### Locating a crystal of a given band gap among crystals with the cubic perovskite structure

We ask which of 11 crystals with the cubic perovskite structure has a band gap of 2.82 eV, within 0.10 eV, and calculate the band gap one candidate at a time with vdW-DF-cx in SIESTA. Earlier calculations give the formation energy of each candidate, as the table lists.

```
candidate  formation energy (eV/atom)
LaAuO3                        -1.5709
CsPbCl3                       -1.8110
KHgCl3                        -1.5885
CsNbO3                        -2.6060
PbZrO3                        -2.6842
LaAgO3                        -1.7288
LaGaO3                        -2.8823
CsPbF3                        -2.7055
LaCuO3                        -2.2430
KCdCl3                        -1.7981
CsPbI3                        -1.4288
```

Among crystals with the cubic perovskite structure, a higher formation energy mostly goes with a smaller band gap, according to earlier results. The search uses this to pick the next candidate. PbZrO3 comes first and gives 2.30 eV. The result falls short of the target. We therefore pick LaGaO3, whose formation energy is lower at -2.8823 eV/atom, and obtain 3.32 eV. A linear estimate from the last two results suggests a formation energy of about -2.7852 eV/atom. Among those left, CsPbF3 is nearest, at -2.7055 eV/atom. Its result is 2.86 eV. This crystal meets 2.82 eV, and the search concludes.